# Lattice parameter a of GeSn2N4 (I-42d) as a function of pressure

The lattice parameter a of GeSn2N4 (I-42d) was to be brought to 7.194 Å, within 0.010 Å, by choice of the pressure. The runs used r2SCAN+rVV10 in the unnamed plane-wave code. Only the settings 0, 4, 8 and 16 GPa were available for the runs.

At 0 GPa, the first run gave 7.275 Å. With the value so far too high, the search moved to the side indicated by the physics, because pressure usually shortens the lattice parameters. The run at 8 GPa gave 7.146 Å. A straight line through the last two runs reached the target at about 5.0 GPa. The nearest setting available, 4 GPa, gave 7.192 Å. With this the target was reached within the tolerance. The search took three runs in total.